Search for a target minimum direct gap among crystals that contain indium

Among 10 crystals that contain indium, a crystal with a minimum direct gap of 4.32 eV, within 0.10 eV, was sought by calculating the minimum direct gap of one candidate after another with r2SCAN in VASP 6.6.1. The underlying structures are those obtained from an earlier relaxation with PBEsol.

The candidates are listed below together with their known mean atomic masses.

```json
[
  {"candidate": "Al2GaInP4", "structure": "Pmm2", "mean atomic mass (u)": 45},
  {"candidate": "AlGaInAs3", "structure": "Cm", "mean atomic mass (u)": 73},
  {"candidate": "AlIn5N6", "structure": "P3m1", "mean atomic mass (u)": 57},
  {"candidate": "Ga2InBN4", "structure": "Cm", "mean atomic mass (u)": 40},
  {"candidate": "Y2ScInO6", "structure": "R3", "mean atomic mass (u)": 43},
  {"candidate": "Al5InN6", "structure": "P2/m", "mean atomic mass (u)": 28},
  {"candidate": "YScIn2N4", "structure": "P4/mmm", "mean atomic mass (u)": 52},
  {"candidate": "Al6InAs2P5", "structure": "Imm2", "mean atomic mass (u)": 42},
  {"candidate": "GaInO3", "structure": "R3c", "mean atomic mass (u)": 47},
  {"candidate": "MgAlInO4", "structure": "R3m", "mean atomic mass (u)": 33}
]
```

The choice was guided by earlier results for crystals that contain indium, in which a higher mean atomic mass usually accompanied a smaller minimum direct gap. A calculation for AlIn5N6, the first candidate, yields 0.40 eV. The result lies below the target, and the search moves to a lower mean atomic mass. For Al5InN6 (28 u) the calculation yields 4.35 eV. Its result meets the target of 4.32 eV within the tolerance, which identifies it as the crystal sought.